Our task is to find, among 9 crystals of four elements, a crystal whose minimum direct gap is 1.285 eV, within 0.100 eV. We use PBE in GPAW and calculate one candidate after another.

From earlier calculations we already know the mean nearest-neighbour distance of each candidate. Here they are:

| candidate | mean nearest-neighbour distance (Å) |
|---|---|
| SrBiBrO2 (Cmcm) | 2.520 |
| LaY2ScO6 (P3m1) | 2.248 |
| ZnHgSeS (R3m) | 2.486 |
| Ba2YBiO6 (Fm-3m) | 2.316 |
| Sc2SnPbO6 (R-3) | 2.108 |
| Ge2SnTe2Se (P3m1) | 2.856 |
| LiIn2AgS4 (I-4) | 2.492 |
| Al2InAsP2 (Imm2) | 2.433 |
| Na2Tl2PBr (P4mm) | 2.907 |

Here is a helpful pattern from earlier results: among crystals of four elements, the minimum direct gap mostly falls as the mean nearest-neighbour distance rises. So we let the mean nearest-neighbour distance guide our choice.

We begin with Sc2SnPbO6, and the result is 3.339 eV. Too high. So we look for a larger mean nearest-neighbour distance and choose LiIn2AgS4, at 2.492 Å. Its result is 1.237 eV. This crystal meets the target of 1.285 eV, so no more candidates need to be checked. In total the search took two runs.